Target: a shear modulus of 238 GPa, within 7 GPa, among 11 crystals of space group R32. Each candidate is calculated separately with HSE06 in the unnamed code. We already have the formation energy for all candidates from earlier calculations:

```
candidate  formation energy (eV/atom)
TaW2N3                        -0.4399
Al2Ru3Mo3                     -0.2489
TaNb2N3                       -1.2952
TaV2N3                        -1.2892
VMo2N3                        -0.6325
Al2W3Mo3                      -0.1527
Pd3Se2                        -0.4048
TaMo2N3                       -0.6013
VW2N3                         -0.5282
Al5Mo                         -0.2687
Ta2VN3                        -1.2867
```

The choice leans on earlier results for crystals of space group R32, where a higher formation energy has mostly meant a lower shear modulus. First candidate: Al5Mo. Its shear modulus comes out at 96 GPa. Too low. Going to a lower formation energy, I picked Ta2VN3 (-1.2867 eV/atom), which gives 268 GPa. That's too high, so next is a crystal with a higher formation energy: VMo2N3, at -0.6325 eV/atom. It gives 233 GPa. This crystal fits the target of 238 GPa. The search ends here.